This section describes a search among 15 crystals that contain gallium for an elastic constant C33 of 323 GPa, with a tolerance of 10 GPa. Calculations are performed with SevenNet-l3i5 in SevenNet, one candidate at a time. The formation energy of each candidate, known from earlier calculations, is listed below.

```
candidate           formation energy (eV/atom)
YSc2Ga2N5 (I-4m2)                       -1.095
GaCuO2 (R3m)                            -1.045
Ga6InSb5P2 (R3m)                        -0.144
Al2GaInSe6 (R3)                         -0.574
Sr2NbGaO6 (P4/mmm)                      -2.609
LaGa2BiO6 (P4/mmm)                      -1.970
Mg2AlGa3O8 (R-3m)                       -2.336
ScAlGaInSe6 (R3)                        -0.791
Al3Ga2Sb2P3 (R3m)                       -0.331
LiGaS2 (P3m1)                           -0.725
Y3GaInN5 (R3m)                          -0.966
GaInAs2 (P-4m2)                         -0.282
Al2GaInO6 (P-3m1)                       -2.316
GaInP2 (P3m1)                           -0.289
AlGaInSb3 (P3m1)                        -0.125
```

Among crystals that contain gallium, earlier results show that the elastic constant C33 is mostly lower where the formation energy is higher. The candidates are chosen with this in mind.

A first calculation is made for Al3Ga2Sb2P3, yielding 114 GPa. The last result falls short of the target. A candidate with a lower formation energy is therefore calculated: LaGa2BiO6 (-1.970 eV/atom), which yields 287 GPa. Drawing a straight line through the last two points, the target should sit near a formation energy of -2.311 eV/atom. Al2GaInO6 is nearest among those left, with -2.316 eV/atom, and comes out at 316 GPa. The search ends here, since this crystal reaches the target of 323 GPa within the tolerance after three runs.